Using r2SCAN in VASP 6.6.1, we search for the strain along [110] under uniaxial stress that gives HfTiPb2O6 (Fm-3m) a density of 9.41 g/cm³, within 0.01 g/cm³. The choice is limited to -2.4, -1.2, 0, +1.2 and +2.4 %, because runs were possible only at these settings.

The first run, at 0 %, gives 9.37 g/cm³. Up to this point the value was too low. It is known that stretching a crystal usually lowers its density, so the search moved to -1.2 % and obtained 9.41 g/cm³. This meets the target within the tolerance, which ended the search.